The target is a formation energy of -2.50 eV/atom ± 0.10 eV/atom. Among 13 crystals of space group I-42m, candidates are calculated one by one using PBE (CP2K). For guidance, the already known mean atomic mass of the candidates is tabulated below.

```
candidate,mean atomic mass (u)
ZrTi3O8,30.2
NaLaRu2O6,46.0
ZrAl2PbSe6,82.6
Mg4TeSe2S,51.9
CaTa2PbO6,70.5
CsYSn2O6,55.5
Zr3GeO8,39.5
LuYSc2O6,45.0
LuYGa2O6,49.9
SrTi2PbO6,48.7
Na3NbO8,24.2
LaSc2BiO6,53.4
GaHgSe2,107.1
```

Earlier results for crystals of space group I-42m show that a higher mean atomic mass mostly accompanies a higher formation energy. This trend guides the choice of candidates. The first calculation, for Zr3GeO8, yields -2.96 eV/atom. The result is too low. Next is a crystal with a higher mean atomic mass: SrTi2PbO6, with 48.7 u. It gives -2.71 eV/atom. Assuming a straight line through the last two results, the target lies at a mean atomic mass of about 56.4 u. CsYSn2O6 (55.5 u) is closest and yields -1.73 eV/atom. A linear estimate in mean atomic mass gives about 50.2 u. The best match left is LuYGa2O6 (49.9 u), with -2.51 eV/atom. This crystal meets the criterion. The search ends after four runs.